## A search over the share of Si replaced by Sn for a target longitudinal speed of sound of SiGe (wurtzite)

The target is a longitudinal speed of sound of 5.9 km/s for SiGe (wurtzite), with a tolerance of 0.1 km/s. The setting to be varied is the share of Si replaced by Sn. All runs use GFN1-xTB in tblite. Only the settings 0, 33.3, 66.7 and 83.3 % can be computed. Values between them are not available.

A first calculation at 83.3 % yields 4.3 km/s. The value from the first run is too low. That run used the outermost setting, so nothing lies further in that direction. We therefore turn to 33.3 %, and obtain 5.2 km/s. The direction was correct, yet the target was not reached. We continue to 0 %. The result is 5.9 km/s. The result is close enough to 5.9 km/s. The search is complete after three runs.